Finding the strain along [1-100] under uniaxial stress at which SiGe5N8 (R-3m) reaches a set density

Using r2SCAN in VASP 6.6.1, I search for the strain along [1-100] under uniaxial stress that gives SiGe5N8 (R-3m) a density of 6.328 g/cm³, with a tolerance of 0.007 g/cm³. The available settings are -3.6, -2.4, -1.2 and 0 %. I cannot run the calculation at any other value.

I start at -1.2 %, which gives 6.239 g/cm³. The value so far is too low. Since stretching a crystal usually lowers its density, I moved to -2.4 %, which gave 6.285 g/cm³.

Drawing a straight line through the last two points, I expect the target at about -3.5 %. The run at -3.6 %, the nearest setting, gives 6.331 g/cm³. The value is within the tolerance, which completes the search in three runs.

All runs described so far are summarized below, listed in the order they were made.

```
strain (%),density (g/cm³)
-1.2,6.239
-2.4,6.285
-3.6,6.331
```